Screening germanium-doped crystals by maximum gap near the Fermi level

This memo tracks a search through 11 germanium-doped crystals for a maximum gap near the Fermi level of 2.71 eV, within 0.09 eV. Each candidate is run separately with LDA in the unnamed plane-wave code.

Earlier calculations give the following distance to the site's neighbours for each candidate.

```
candidate   crystal structure                                                              defect  mean distance to neighbours (Å)
GaAs                 wurtzite                                          Ge-doped, cell of 48 atoms                            2.469
Sc2InN3                 P-3m1  Ge-doped, +3% biaxial strain in the (0001) plane, cell of 24 atoms                            2.213
Al3GaO6                    R3                                          Ge-doped, cell of 40 atoms                            2.060
Ga2InN3                  P3m1                                          Ge-doped, cell of 36 atoms                            1.851
Al2Ga2As3P                R3m                                          Ge-doped, cell of 32 atoms                            2.435
SiC                    P6_3mc                                          Ge-doped, cell of 32 atoms                            1.938
Cd2SnO4                  Pbam                                          Ge-doped, cell of 28 atoms                            1.935
ScInCdO4                  R3m                                          Ge-doped, cell of 28 atoms                            1.983
YScAl2O6                   R3                                          Ge-doped, cell of 40 atoms                            2.093
InPS4                     I-4                                          Ge-doped, cell of 30 atoms                            2.203
In4SeS5                    C2                                          Ge-doped, cell of 40 atoms                            2.544
```

Within germanium-doped crystals, the maximum gap near the Fermi level is mostly smaller when the distance to the site's neighbours is larger, based on earlier results. We lean on that here.

For the first candidate, Ge-doped Al3GaO6, the maximum gap near the Fermi level is 3.47 eV. Too high. Next is Ge-doped Sc2InN3, whose distance to the site's neighbours is larger at 2.213 Å, and it gives 0.62 eV. Linear estimate from the last two results: a distance to the site's neighbours of about 2.101 Å. Among the candidates left, Ge-doped YScAl2O6 is closest (2.093 Å) and gives 2.70 eV. This is the crystal we were looking for, so the search stops after three runs.